To find which of 14 crystals that contain niobium reaches a density of 5.3 g/cm³ (within 0.3 g/cm³), I ran r2SCAN in the unnamed plane-wave code on one candidate after another. For each candidate I already had the mean atomic mass, shown in this table.

```
candidate      structure  mean atomic mass (u)
NbGaPb2O6           Amm2                 67.30
TaNbAl10Pt4         Cmmm                 82.75
TaNbSe5             P2/m                 95.53
TaNbSi2C4           P3m1                 47.26
Hf4NbN5             R-3m                 87.69
NbC                 Cmcm                 52.46
TaNb3C4             R-3m                 63.46
Ta3Nb2            I4/mmm                145.73
Nb5Al2C3            R-3m                 55.45
NbWMo2            P4/mmm                117.16
NbW2CN2               C2                 83.44
NbN          zinc blende                 53.46
TaNb2P3             P2/m                 76.61
TiNb2Si6            C222                 44.69
```

For crystals that contain niobium, earlier results show that those with a higher mean atomic mass mostly have a higher density, so I used that to guide the choice.

I began with TaNb2P3. Its density comes out at 7.8 g/cm³.

This is too high, so a crystal with a lower mean atomic mass is next: NbN, with 53.46 u. It gives 6.6 g/cm³.

Since the value is too high, the next choice is TiNb2Si6, whose mean atomic mass is lower at 44.69 u. The result is 5.2 g/cm³.

So this is the crystal I was looking for.